Using UPET at the PET-MAD-S 1.6 level, we calculate the surface energy of 11 films that contain tin one at a time until a value of 1.361 J/m², within 0.060 J/m², is found. The candidates are listed below together with their mean nearest-neighbour distance, as obtained in earlier calculations.

| candidate | crystal structure | film | mean nearest-neighbour distance (Å) |
|---|---|---|---|
| CdSnTeSe(11-20) | R3m | 4.3 Å | 2.691 |
| Cs2SnI6(111) | Fm-3m | 20.0 Å | 3.149 |
| PtSnTe4(110) | Imma | 11.4 Å | 2.704 |
| Ti2SiSn(100) | Pmn2_1 | 3.8 Å | 2.584 |
| AuPdSn2(11-20) | P-3m1 | 8.3 Å | 2.711 |
| Si2SnC3(100) | Imm2 | 8.1 Å | 1.882 |
| Sn3N4(0001) | P6_3/m | 8.7 Å | 2.007 |
| SnP(110) | I4mm | 10.8 Å | 2.598 |
| HfSn2(0001) | P6_222 | 7.6 Å | 2.986 |
| SnO2(010) | Pbcn | 5.8 Å | 1.990 |
| Ge2SnTe2Se(010) | P3m1 | 6.3 Å | 2.668 |

Earlier results for films that contain tin indicate that those with a larger mean nearest-neighbour distance mostly have a lower surface energy, and this trend guides the choice of candidates. The search starts with SnP(110), yielding 0.525 J/m². The result is below the target, so Sn3N4(0001), with a smaller mean nearest-neighbour distance of 2.007 Å, is calculated next and gives 1.729 J/m². Since the result lies above the target, the next candidate should have a larger mean nearest-neighbour distance. The choice is Ti2SiSn(100) (2.584 Å), giving 1.348 J/m². As this matches the target within the tolerance, the crystal sought has been found and the search terminates.